Adjusting biaxial strain in the (001) plane to reach a target in-plane stress for BaSrZrTiO6 (F-43m)

PBE calculations in ABINIT are used to find the biaxial strain in the (001) plane at which BaSrZrTiO6 (F-43m) has an in-plane stress of -3.0 GPa, to within 0.7 GPa. The available settings are -2, -1, +1 and +2 %, and no runs can be made at other values.

At +1 % the calculation gives 3.2 GPa. The last result is too high, and more stretching needs more tensile stress. The next run therefore uses -2 % and gives -7.5 GPa. On a straight line through the last two runs, the target falls at about -0.7 %. The run at -1 %, closest to that, gives -3.5 GPa. That is near enough to -3.0 GPa, so the search ends after three runs.